Question: which of 11 crystals of space group Pmm2 has a formation energy of −3.146 eV/atom, within 0.100 eV/atom? We calculate the formation energy one candidate at a time, using PBE in CP2K 2026.2. Each candidate comes with a known mean atomic mass, shown here.

```
candidate      mean atomic mass (u)
K2TaNbO6                         45
Zr3HfO8                          48
Li2TiTa                          61
AlGaIn2Sb2As2                    90
NaLaZr2O6                        44
KSn2BiO6                         58
TaNbAsP                          95
Zr2HfNbSe8                       90
HfNbSiGe                         93
Hf2Ti3W3Si8                      80
GaIn3BiP3                        90
```

We pick candidates using earlier results for crystals of space group Pmm2. In that group, mean atomic masses and formation energies mostly rise together.

First up is KSn2BiO6, with a formation energy of −1.394 eV/atom.

The result is above the target. The next candidate should have a lower mean atomic mass. We take NaLaZr2O6, whose mean atomic mass is 44 u, and get −3.151 eV/atom.

NaLaZr2O6 meets the target with −3.151 eV/atom. The search took two runs.